This example shows how to search for the biaxial strain in the (001) plane that brings the maximum zone-centre phonon frequency without LO shift of InAs (zinc blende) to 245.76 cm⁻¹, within 0.90 cm⁻¹. Each run is a GFN1-xTB calculation in tblite 0.8.0. Runs are possible at -4.5, -3, -1.5 and 0 %, and at no other settings in between or beyond these.

At 0 %, the first run comes out at 228.02 cm⁻¹.

As the first run was made at an end of the range and fell short, there is just one direction left to explore. Trying -3 % gives 239.40 cm⁻¹.

A linear estimate from the last two runs points to about -4.7 %. The nearest setting we can use is -4.5 %, and it gives 245.45 cm⁻¹.

This is near enough to 245.76 cm⁻¹, so we stop after three runs.